The aim is to find which of 8 crystals that contain aluminium has a density of 4.22 g/cm³, within 0.10 g/cm³. The density is calculated with PBE in VASP 6.6.1, one candidate at a time.

The table lists each candidate together with its mean atomic mass, which is already known.

| candidate | structure | mean atomic mass (u) |
|---|---|---|
| Al4Cu | P6/mmm | 34.29 |
| NaAl | NiAs type | 24.99 |
| Al4BSbP2 | I-42m | 37.81 |
| AlIn2Sb3 | P3m1 | 103.65 |
| Ta2AlN3 | P-6 | 71.82 |
| Al2BP3 | P4/mmm | 26.28 |
| Ti2Al | P6/mmm | 40.91 |
| Zr2AlSe4 | Pmm2 | 75.04 |

For crystals that contain aluminium, earlier results show a general trend: where the mean atomic mass is higher, the density is mostly higher. This trend guides the choice.

The calculation for NaAl, the first candidate, gives 1.41 g/cm³. This is too low, so the next candidate should have a higher mean atomic mass: Ti2Al, with 40.91 u. It gives 4.17 g/cm³. This crystal meets the target of 4.22 g/cm³ within the tolerance, and the search ends after two runs.